Screening crystals that contain germanium for a crystal with a given minimum direct gap

The question here is which of 10 crystals that contain germanium has a minimum direct gap of 1.5 eV, within 0.1 eV. The minimum direct gap is calculated with LDA in GPAW, one candidate at a time.

The following table gives the volume per atom of the candidates, as found in earlier calculations.

| candidate | volume per atom (Å³) |
|---|---|
| Hf2GeN4 (R3m) | 11.919 |
| MgGeO3 (R-3c) | 10.474 |
| MgGeO3 (R-3) | 9.523 |
| ZrTiGe2O8 (Immm) | 10.264 |
| Si14GeSn (P-42m) | 20.600 |
| Hf3Ge3N8 (Pm) | 13.879 |
| TiGeO3 (Amm2) | 11.587 |
| Al2GeSe (I-42d) | 23.129 |
| Si5Ge3 (P-4m2) | 20.629 |
| Ge2SnTe2Se (P3m1) | 25.462 |

In earlier results for crystals that contain germanium, the volume per atom and the minimum direct gap mostly move in opposite directions, those with a larger volume per atom having a smaller minimum direct gap. We follow this trend in choosing. For MgGeO3 (R-3c), the first candidate, the result is 2.4 eV. The value lies above the target, so the next candidate should have a larger volume per atom. We choose Hf3Ge3N8 (13.879 Å³) and obtain 1.5 eV. That settles the search: this crystal is the one that was looked for.